Which biaxial strain in the (0001) plane brings MoTeSe (R3m) to the target maximum zone-centre phonon frequency without LO shift?

Here we search for the biaxial strain in the (0001) plane at which the maximum zone-centre phonon frequency without LO shift of MoTeSe (R3m) equals 323.7 cm⁻¹ to within 0.7 cm⁻¹, using PET-OMat-S+D3(BJ) in UPET 0.3.1. Calculations are only available at the following settings: -2.4, -1.2, 0, +1.2 and +2.4 %.

Our first run is at 0 % and gives 321.5 cm⁻¹. Too low so far. Since one run gives no direction, we add a run at +1.2 % and get 315.4 cm⁻¹.

This went in the wrong direction, so we switch to −2.4 % on the other side, which gives 325.3 cm⁻¹. Since the target falls between the runs at −2.4 % and 0 %, the next run is at −1.2 %, in between. That gives 323.6 cm⁻¹. We have our answer: −1.2 %, with a result of 323.6 cm⁻¹. That took four runs.